Which of 10 crystals that contain strontium has a volume per atom of 55.6 Å³, to within 0.9 Å³? I answer it with PBEsol in the unnamed code, one candidate after another. The table below lists the mean atomic mass of each candidate, which is already known.

```
candidate   structure  mean atomic mass (u)
Sr2ZnWO6         I4/m                    52
SrCaSbI        P4/mmm                    94
BaSr        CsCl type                   112
SrO         NiAs type                    52
SrZnSO           Cmcm                    50
SrMoTeO6         P312                    45
Ba2SrTi3O9         Pm                    43
BaNa3Sr2P3       Amm2                    53
SrZrO3           P4mm                    45
SrCd4          I4/mmm                   107
```

For crystals that contain strontium, earlier results show the mean atomic mass and the volume per atom mostly rising together. I use this to pick the next candidate. SrZnSO goes first, at 17.1 Å³. The result falls short, so a crystal with a higher mean atomic mass comes next. For BaSr (112 u) I get 55.0 Å³. It falls within the tolerance, so this crystal is the one, found after two runs.